In this example, the question is which of 10 crystals that contain aluminium has a Young's modulus of 90 GPa, within 8 GPa. We calculate the Young's modulus for one candidate at a time, using PET-OMat-S in UPET.

Here is the formation energy of every candidate, taken from earlier calculations:

```
candidate     structure  formation energy (eV/atom)
Al6Sb2AsP3           C2                     -0.3925
Al4SbAs2P            Cm                     -0.3990
AlNi4Ge3          Im-3m                     -0.2047
Al6CoAg4Pt       P4/mmm                     -0.2661
TiNbAl3PtRu4       Amm2                     -0.6882
Y2ScAlN4           R-3m                     -1.5552
Al3Fe2Ni          P-3m1                     -0.4602
Al2Sb6PN7            Cm                      0.1414
Al4CoNiPt2       P4/mmm                     -0.7737
Al3Ga3In2N8          Pm                     -0.6685
```

Earlier results for crystals that contain aluminium show that those with a higher formation energy mostly have a lower Young's modulus. We can use this to guide the choice.

To start, we calculate Al2Sb6PN7 and obtain 76 GPa. This is too low, so a crystal with a lower formation energy is taken next: AlNi4Ge3, with -0.2047 eV/atom. It gives 54 GPa. The result for AlNi4Ge3 moved away from the target, against the rule of thumb. So formation energy is not all that counts, and the search continues. Because the result is too low, we choose Al6Sb2AsP3, whose formation energy of -0.3925 eV/atom is lower. Its result is 93 GPa. This crystal matches the target, which ends the search after three runs.